We look among 12 crystals that contain zirconium for one with a Fermi velocity of 5.6 ×10⁵ m/s, to within 0.2 ×10⁵ m/s. Each candidate is calculated separately with PBE in Quantum ESPRESSO. The structures used here were first relaxed with PBEsol. The tabulated values were then calculated on those fixed structures. The candidates and their known mean atomic mass are listed below.

| candidate | mean atomic mass (u) |
|---|---|
| ZrTaCN (R3m) | 75 |
| ZrTi2 (P6/mmm) | 62 |
| ZrN (NiAs type) | 53 |
| BaLu2Zr (P-6m2) | 145 |
| LiZr2Hf (Pmm2) | 92 |
| ZrAgTeSe (R3m) | 101 |
| ZrTiC2 (R-3m) | 41 |
| ZrHf (R-3m) | 135 |
| ZrWN2 (R-3m) | 76 |
| ZrAlN2 (P-3m1) | 37 |
| Zr2CN (P4/mmm) | 52 |
| ZrTa (Cmmm) | 136 |

For crystals that contain zirconium, previous results indicate that the Fermi velocity mostly falls as the mean atomic mass rises: a higher mean atomic mass tends to mean a lower Fermi velocity. The choice of candidate follows this trend.

Starting with ZrTi2, we obtain 2.5 ×10⁵ m/s. Since the value is too low, the next choice is ZrAlN2, whose mean atomic mass of 37 u is lower. It yields 7.0 ×10⁵ m/s. A straight line through the last two results suggests a mean atomic mass near 45 u. ZrTiC2, at 41 u, is the nearest remaining candidate and yields 5.5 ×10⁵ m/s. That result is within the tolerance, so this crystal is the one sought.